Target: a band gap of 1.755 eV, within 0.100 eV. Candidates: 11 crystals that contain magnesium. Method: PBEsol in VASP 6.6.1, one candidate at a time.

The table lists the formation energy of each candidate from earlier calculations.

| candidate | formation energy (eV/atom) |
|---|---|
| Mg6WSeO12 (R-3) | −2.33 |
| Mg6SiSn2 (Immm) | −0.19 |
| MgCdHg8Se10 (P3m1) | −0.33 |
| Mg2HfSnO6 (I4/m) | −2.43 |
| MgGaB2C2 (Pmm2) | 0.22 |
| MgHg4SeS4 (R3m) | −0.41 |
| MgZnSiGeN4 (P1) | −0.83 |
| Mg2ZnCdSe2S2 (Cmm2) | −0.97 |
| MgHF (half-Heusler) | −1.76 |
| Ca3MgCdO5 (Imm2) | −2.58 |
| Mg4AsBr5 (P-62m) | −1.26 |

Among crystals that contain magnesium, a higher formation energy mostly goes with a smaller band gap. Earlier results show this, and the search uses it.

1. The search begins with MgHF, which gives 4.122 eV.
2. Too high. We pick a candidate with a higher formation energy, MgCdHg8Se10 (−0.33 eV/atom). The result is 0.000 eV.
3. Linear estimate: a formation energy of about −0.94 eV/atom. Nearest remaining candidate: Mg2ZnCdSe2S2 (−0.97 eV/atom). Result: 1.818 eV.

This crystal meets the target of 1.755 eV. The search ends here.